### Selection of a crystal with a required volume per atom from crystals that contain magnesium

Which of 10 crystals that contain magnesium has a volume per atom of 33.2 Å³, to within 0.9 Å³? Candidates are calculated one after another with r2SCAN in VASP.

For all candidates, the mean atomic mass is available in advance, as shown below.

| candidate | structure | mean atomic mass (u) |
|---|---|---|
| MgAlGaO4 | R3m | 26.4 |
| Mg2Ge2SbAs3 | C2 | 67.5 |
| MgIn | CsCl type | 69.6 |
| Mg2Ge | Pnma | 40.4 |
| MgAl | P4/mmm | 25.6 |
| Mg2SeS | P3m1 | 39.9 |
| Mg3Pb5SeS7 | R3m | 88.3 |
| BaMg2 | P6_3/mmc | 62.0 |
| MgZnHgTe3 | Imm2 | 112.2 |
| Mg2SiGeN4 | Pc | 25.7 |

For crystals that contain magnesium, previous results show a tendency for the volume per atom to be larger where the mean atomic mass is higher. This is used to guide the search. Mg2Ge is taken as the starting candidate, and its volume per atom is found to be 19.8 Å³. With the value too low, Mg3Pb5SeS7 is chosen next for its higher mean atomic mass of 88.3 u. The calculation returns 23.5 Å³. This lies below the target. With its higher mean atomic mass of 112.2 u, MgZnHgTe3 is calculated next and gives 32.5 Å³. This lies within the tolerance around the target of 33.2 Å³, so this crystal is the one sought. The search required three runs.